# Locating a target mean nearest-neighbour distance among crystals that contain oxygen

A mean nearest-neighbour distance of 2.09 Å, to within 0.02 Å, is the aim of a search among 10 crystals that contain oxygen. Candidates are calculated one at a time with rev-vdW-DF2 in VASP 6.6.1.

For every candidate, the mean atomic mass is already available, as listed below.

```
candidate        mean atomic mass (u)
GeSn3O4 (P2_1)                   61.6
ZnPtO2 (P4/nmm)                  73.1
CdPbO2 (P4mm)                    87.9
MgCdSn2O4 (Pm)                   54.8
AgNO2 (Imm2)                     38.5
Ge3SO6 (Cmcm)                    34.6
As2TeO2 (R3m)                    61.9
Cu2Br2O (Pmmm)                   60.6
PtGeO2 (P4mm)                    74.9
Cr4S3I4O (Pmm2)                  69.0
```

The choice is guided by earlier results for crystals that contain oxygen, in which those with a higher mean atomic mass mostly have a larger mean nearest-neighbour distance.

The search starts with AgNO2, giving 1.50 Å. The value lies below the target. The next candidate, PtGeO2, has a higher mean atomic mass (74.9 u) and yields 2.08 Å. With this result, the search is concluded. This crystal meets the target.